The question here is which of 12 films that contain sulfur has an electron affinity of 2.27 eV to within 0.06 eV. We calculate the electron affinity candidate by candidate with LDA, using Quantum ESPRESSO 7.5.

The band gap of each candidate is known from earlier calculations and is listed below.

```
candidate       crystal structure                    film  band gap (eV)
ZnCd2Te2S(010)               Imm2                   4.3 Å            1.2
ZrSO(001)                   P2_13                   5.6 Å            2.2
Cd2SeS(100)                Pmn2_1                   6.2 Å            1.8
MgSnSeS(11-20)                R3m                   3.9 Å            2.2
La2S3(010)                   Pnma                   8.2 Å            1.6
Na2SO4(010)                  Fddd                   7.1 Å            4.4
Zr2TeSO2(100)                P2_1                  11.6 Å            1.0
Si4SO7(110)                     –  12 Å, S at the surface            3.0
Pt3Se4S2(010)                  Cm                   3.7 Å            0.2
Zn3SeS2(010)                   Cc                   5.7 Å            2.1
ZrPbS3(010)                  Pnma                   7.4 Å            1.5
Ti3S2O4(001)                    –   9 Å, S at the surface            0.5
```

Among films that contain sulfur, a larger band gap has mostly gone together with a smaller electron affinity in earlier results. This trend guides which candidate we try next.

For La2S3(010), the first candidate, we obtain 3.55 eV. Being above the target, this calls for a candidate with a larger band gap. Si4SO7(110), at 3.0 eV, gives 4.27 eV. The rule of thumb fails for Si4SO7(110), whose result moved away from the target. The band gap is clearly not all that counts, but we keep going. Being above the target, this calls for a candidate with a larger band gap. Na2SO4(010), at 4.4 eV, gives 2.24 eV. That result lies within the tolerance, which makes this crystal the one sought. The search took three runs in total.